This search aimed to find the thickness of a film with (100) faces that brings the minimum direct gap of GeO2 (rutile) to 4.57 eV, within 0.03 eV. All runs used HSE06@PBE in GPAW. Structure relaxation had been done in advance, with LDA. The possible settings were 4.4, 6.6, 8.8 and 11 Å, and runs were restricted to these.

The first run, at 11 Å, gave 4.04 eV. After the first run at the end of the range gave too low a value, the only settings left were on one side of it. We ran 8.8 Å next. The result was 4.15 eV. Still short of the target, though moving the right way. We went on to 6.6 Å, which gave 4.33 eV. The direction was right, but the step fell short. We went further, to 4.4 Å, and got 4.56 eV. With 4.56 eV at 4.4 Å, the 4.57 eV target was reached in four runs.